We ask at which biaxial strain in the (110) plane the volume per atom of TiBeCo2 (Heusler) reaches 11.176 Å³, within 0.020 Å³. We answer this with PET-OMat-S calculations in UPET. Calculations are available only at 0, +0.75, +1.5 and +2.25 %.

Our first run uses 0 % and returns 10.878 Å³.

The current result is too low. It is known that stretching a crystal usually gives it more volume. This points to +1.5 %, which yields 11.084 Å³.

The last two runs define a straight line. This line meets the target at about +2.17 %. We use +2.25 %, the nearest available setting, and obtain 11.183 Å³.

It matches 11.176 Å³ within the tolerance. The search ends after three runs.